At what strain along [110] under uniaxial stress does InSb (zinc blende) reach a transverse strain of 0.57 %, to within 0.05 %? I run PBE calculations in GPAW 26.7.0 to answer that. I can run the calculations at -2, -1, +1 and +2 % and at no other settings.

The first run, at −1 %, gives 0.28 %.

At this point the result is too low, and a crystal that is stretched in one direction usually shrinks across it. That points to −2 %, and the run there gives 0.54 %. This meets the target 0.57 % within the tolerance, so no further runs are needed.